# A search for a wanted mean nearest-neighbour distance among crystals of four elements

The question is which of 10 crystals of four elements has a mean nearest-neighbour distance of 2.4012 Å, within 0.0200 Å. The mean nearest-neighbour distance is calculated for one candidate at a time, with LDA in SIESTA.

Before the search, the mean atomic mass is known for all candidates. Here are the values.

| candidate | structure | mean atomic mass (u) |
|---|---|---|
| AlGa2AsP2 | P3m1 | 50.5 |
| ZrSi7Ge3C5 | Pm | 35.4 |
| ZrZn4Bi2P2 | P4/mmm | 92.5 |
| BiSb3Br4O4 | I4mm | 79.8 |
| YScAl2N4 | P1 | 30.5 |
| MgZnCd2S4 | Pm | 55.3 |
| PdPt2RuSi4 | Pm | 88.7 |
| Sr2ZrRuO6 | P4/mcc | 46.4 |
| PtSnTe2S2 | P2/m | 105.5 |
| Ba3SrTa2O9 | P-3m1 | 67.0 |

Earlier results for crystals of four elements show a pattern. Those with a higher mean atomic mass mostly have a larger mean nearest-neighbour distance. This guides our choice among them.

First, Ba3SrTa2O9 is calculated. Its mean nearest-neighbour distance is 2.1622 Å.

This is below the target. A higher mean atomic mass should help. ZrZn4Bi2P2 has a mean atomic mass of 92.5 u, and its result is 2.4919 Å.

A straight line through the last two results puts the target at a mean atomic mass of about 85.5 u. Among the remaining candidates, PdPt2RuSi4 comes nearest, at 88.7 u. It gives 2.4056 Å.

The value meets the target of 2.4012 Å. The search ends with this crystal.